The target is a minimum direct gap of 3.82 eV, with a tolerance of 0.10 eV, and the candidates are 12 crystals of space group R-3c that contain oxygen. Their minimum direct gap is calculated one by one with HSE06@PBE in GPAW 26.7.0. The crystal structures used here had been relaxed beforehand with PBEsol.

The mean atomic mass of every candidate is already known and is listed in the following table.

| candidate | mean atomic mass (u) |
|---|---|
| Ca4PtO6 | 41.0 |
| LiNO3 | 13.8 |
| MgSiO3 | 20.1 |
| GaBiO3 | 65.3 |
| LuYO3 | 62.4 |
| Ba4PtO6 | 76.4 |
| GaBO3 | 25.7 |
| ZnSiO3 | 28.3 |
| Sr4PtO6 | 58.3 |
| Bi2O3 | 93.2 |
| MgCO3 | 16.9 |
| LiAsO3 | 26.0 |

Earlier results for crystals of space group R-3c that contain oxygen indicate that a higher mean atomic mass mostly goes together with a smaller minimum direct gap. The choice of candidates was based on this.

1. The search begins with LiNO3, for which the calculation gives 5.59 eV.
2. The value exceeds the target, and the search therefore moves to a higher mean atomic mass. For Sr4PtO6, with a mean atomic mass of 58.3 u, the result is 3.96 eV.
3. A straight line through the last two results puts the target at a mean atomic mass of about 62.1 u. Of the remaining candidates, LuYO3 comes nearest, with 62.4 u, and it gives 5.46 eV.
4. The result for LuYO3 moved away from the target, contrary to the rule of thumb, which shows that the mean atomic mass is not the only factor. The search nevertheless continues. Since the result lies above the target, the next candidate should have a higher mean atomic mass. This is Bi2O3, with 93.2 u, and its calculation gives 3.63 eV.
5. Since the result lies below the target, the next candidate should have a lower mean atomic mass. This is Ba4PtO6, with 76.4 u, and its calculation gives 3.53 eV.
6. The calculation for Ba4PtO6 departs from the expected trend and moves away from the target. This indicates that other factors besides the mean atomic mass play a part. The search continues with the remaining candidates. With the result too low, GaBiO3 is chosen next for its lower mean atomic mass of 65.3 u. It gives 3.77 eV.

This crystal therefore meets the target of 3.82 eV, and no further candidates need to be examined.